## Searching among crystals with the zinc-blende structure for a wanted transverse speed of sound

Which of 10 crystals with the zinc-blende structure has a transverse speed of sound of 5.006 km/s, within 0.100 km/s? To find out, the transverse speed of sound is calculated for one candidate at a time with PBE+D3 in VASP.

Each candidate's mean atomic mass, known beforehand, appears in the table that follows.

| candidate | mean atomic mass (u) |
|---|---|
| SnC | 65 |
| GaAs | 72 |
| ZnSe | 72 |
| AlSb | 74 |
| InAs | 95 |
| AlAs | 51 |
| BAs | 43 |
| InSb | 118 |
| SiC | 20 |
| GaSb | 96 |

Among crystals with the zinc-blende structure, a higher mean atomic mass has mostly gone together with a lower transverse speed of sound in earlier results, and the search uses this to decide which candidate to try.

1. The search begins with GaAs, which yields 2.836 km/s.
2. Because the last value is too low, the next candidate should have a lower mean atomic mass. AlAs, at 51 u, is chosen and yields 3.311 km/s.
3. Being below the target, the result points toward a lower mean atomic mass, so we calculate SiC (20 u) and find 7.712 km/s.
4. A linear estimate from the last two results places the target at a mean atomic mass of roughly 39 u. Among those left, BAs, with 43 u, is nearest, and its result is 4.957 km/s.

This is within the tolerance around the target of 5.006 km/s, so the crystal sought has been found.